In this example we had 9 crystals that contain magnesium and wanted to find one with a volume per atom of 13.44 Å³, within 0.80 Å³. We calculated the volume per atom with LDA in CP2K 2026.2, one candidate at a time. The mean atomic mass of each candidate was known beforehand and is listed below.

| candidate | structure | mean atomic mass (u) |
|---|---|---|
| MgHg2Te2Se | P3m1 | 126.6 |
| MgZn2CdSe2S2 | Cm | 61.2 |
| MgZnO2 | Pm | 30.4 |
| MgZnO2 | R3m | 30.4 |
| MgCd3Te4 | Cm | 109.0 |
| MgCdSeS | P3m1 | 61.9 |
| MgZrO3 | P4mm | 32.7 |
| MgZnCdHg3Te6 | P1 | 130.8 |
| Mg2Ge | antifluorite | 40.4 |

We used a trend seen in earlier results for crystals that contain magnesium: those with a higher mean atomic mass mostly had a larger volume per atom. This guided which candidate we picked. We started with MgZnO2 (Pm). Its volume per atom was 11.64 Å³. The last value was too low, so we looked for a higher mean atomic mass. With 40.4 u, Mg2Ge fit, and it gave 21.29 Å³. The last two results defined a straight line, which met the target at a mean atomic mass of about 32.3 u. We chose MgZrO3 (32.7 u) as the closest match and obtained 13.45 Å³. The value lay within the tolerance, so this crystal was the one, and the search was complete after three runs.